## Finding the pressure that gives MgGeO3 (C2/c) a set band gap

Find, with PBEsol+D3(BJ) in SIESTA, the pressure that gives MgGeO3 (C2/c) a band gap of 2.596 eV within 0.009 eV. The search is restricted to the settings 0, 1.5, 3, 4.5 and 6 GPa.

At 0 GPa: 2.414 eV. Since the first run, at an end setting, already gave a value that is too low, only one side is left. Next: 1.5 GPa, giving 2.459 eV. Drawing a straight line through the last two results gives roughly 6.1 GPa. The closest setting, 6 GPa, yields 2.592 eV. This is within the tolerance of the target, so the search ends.